The target here is a volume per atom of 22.70 Å³ for HfSeS (P3m1), accepted within 0.02 Å³. Runs at different values of the strain along [11-20] under uniaxial stress are calculated with PBE+D3(BJ) in GPAW until one meets it. No run can be made at settings other than -1, 0, +1 and +2 %.

The search starts at +2 %, where the result is 23.15 Å³. The next setting follows from the fact that stretching a crystal usually gives it more volume. Since the value so far is too high, the run is made at +1 %, and the result is 23.01 Å³.

From the last two runs, a linear estimate puts the target at about −1.2 %. The run is made at −1 %, the nearest available setting, and gives 22.71 Å³. The search is complete after three runs, because this value is within the tolerance.